### Density of MoSe2 (P6_3/mmc) as a function of biaxial strain in the (0001) plane

This search determines the biaxial strain in the (0001) plane that gives MoSe2 (P6_3/mmc) a density of 6.859 g/cm³ within 0.030 g/cm³. Each run is a PBE+D3(BJ) calculation in GPAW. The available settings are limited to -2.4, -1.2, 0, +1.2 and +2.4 %.

Starting at 0 %, the result is 7.142 g/cm³. The value so far is too high. Since stretching a crystal usually lowers its density, the next setting is +2.4 %, which gives 6.876 g/cm³. This is within the tolerance, and the search ends here.